### Tuning the density of WMo2TeO12 (P4) by biaxial strain in the (100) plane

At which biaxial strain in the (100) plane does the density of WMo2TeO12 (P4) come to 5.62 g/cm³, within 0.01 g/cm³? The question is addressed by calculations with r2SCAN, carried out in the unnamed code. Because the runs were restricted to -2.25, -1.5, -0.75 and 0 %, intermediate settings are not considered here.

A first calculation is made at 0 % and gives 5.48 g/cm³.

As the result is too low and stretching a crystal usually lowers its density, the search moves to -1.5 %. That run gives 5.61 g/cm³. Since the target of 5.62 g/cm³ is met within the tolerance, the search stops here.